Target density of ZrSnO4 (Cmmm): scan over biaxial strain in the (010) plane

At which biaxial strain in the (010) plane does the density of ZrSnO4 (Cmmm) come to 6.07 g/cm³, within 0.02 g/cm³? Runs with MACE-MPA-0 in MACE were made to find out. Only the settings -3, -2, -1 and 0 % were available for the runs.

The first run, at -2 %, gave 6.01 g/cm³. Because stretching a crystal usually lowers its density and the value so far was too low, the setting -3 % was tried next. It gave 6.11 g/cm³. The search stopped here with no setting inside the tolerance. The target, 6.07 g/cm³, lay between the results of the adjacent settings -3 % and -2 %, and neither was within the tolerance. Of the two, -3 % was closer, with 6.11 g/cm³. A straight line between the results met the target at about -2.6 %.